This search looks for the strain along [0001] under uniaxial stress that brings the volume per atom of ZrTaNb2N4 (P-6m2) to 10.837 Å³ within 0.020 Å³. All runs use rev-vdW-DF2 in CP2K. We can run the calculations at -3, -1.5, 0, +1.5 and +3 %, and at no other settings.

A first run at +1.5 % comes out at 11.114 Å³. At present the value is too high. Physics tells us that stretching a crystal usually gives it more volume, so -1.5 % comes next. Its result is 10.916 Å³.

Next, -3 % is chosen as the setting nearest to -2.7 %, where a straight line through the last two runs meets the target. It gives 10.827 Å³. The search is complete after three runs, since the value meets the tolerance.